My target is an electron affinity of 4.48 eV for Al4GaP5 (I-4), with a tolerance of 0.01 eV. I vary the thickness of a film with (100) faces and calculate each setting with HSE06@PBE in GPAW 26.7.0. The starting point was a set of structures relaxed earlier with PBE. I have set up calculations at 4.4, 8.7, 13.1 and 17.4 Å only. Settings between these values are not possible.

My first calculation was at 8.7 Å. The result is 4.67 eV. This is too high. One run does not tell me which direction to go, so I made a second run at 13.1 Å, which gives 4.48 eV. With 4.48 eV at 13.1 Å, the target of 4.48 eV is met. In all I made two runs.